Which of 11 crystals of space group Cm has a volume per atom of 24.348 Å³, within 0.400 Å³? The candidates were calculated one at a time with PBEsol+D3 in GPAW to answer this.

Each candidate's mean atomic mass, available before the search, appears in the table below.

| candidate | mean atomic mass (u) |
|---|---|
| AlGa3As2P2 | 55.99 |
| Ga2AsP | 61.34 |
| GaBP2 | 35.62 |
| AlGa2P3 | 43.23 |
| Al3AsP2 | 36.30 |
| Ga3AsP2 | 57.67 |
| Be2Br3Cl | 48.86 |
| AlGa2N3 | 34.74 |
| ZnHgSe2 | 105.98 |
| Al3Ga3As2P4 | 46.99 |
| Zn3Al3SbAs2Se3 | 65.47 |

For crystals of space group Cm, previous results indicate that the volume per atom is mostly larger when the mean atomic mass is higher, and the search made use of this. Starting with AlGa2P3, the calculation yields 20.301 Å³. Since the result lies below the target, the next candidate has a higher mean atomic mass. It is Ga2AsP, at 61.34 u, and it gives 21.436 Å³. To raise the value, the search moves to a higher mean atomic mass and takes Zn3Al3SbAs2Se3 (65.47 u), which gives 23.029 Å³. As the result falls short of the target, ZnHgSe2, with a higher mean atomic mass of 105.98 u, is calculated next and gives 24.644 Å³. The value is close enough to 24.348 Å³ to identify this crystal as the one sought, after four runs.